Problem: find the pressure for which the calculated mean nearest-neighbour distance of LaHfNO2 (Pmma) lies within 0.0010 Å of 2.1263 Å. Method: r2SCAN, in VASP. Only the following settings are available for runs: 0, 2.5, 5 and 7.5 GPa.

Starting at 0 GPa, we find 2.1492 Å. The value so far is too high. Since pressure usually brings the atoms closer together, the next setting should be 2.5 GPa. The run at 2.5 GPa gives 2.1416 Å. From a straight line through the last two points we estimate 7.5 GPa. The closest setting available is 7.5 GPa, giving 2.1269 Å. That is within the tolerance, and the search is complete.